# Volume per atom of Si2Ge (Imm2) as a function of biaxial strain in the (001) plane

The aim here is to find the biaxial strain in the (001) plane at which Si2Ge (Imm2) has a volume per atom of 21.23 Å³, within 0.03 Å³. The volume per atom was calculated with Tersoff in LAMMPS. The setting can take only the values -0.8, 0, +0.8 and +1.6 %, and no other values were available for the calculations.

We started at 0 %, which gives 20.85 Å³.

At this point the value is too low. It is known that stretching a crystal usually gives it more volume. Following this, we chose +1.6 %, which gives 21.21 Å³. With this, the target of 21.23 Å³ is met within the tolerance, and the search is finished after two runs.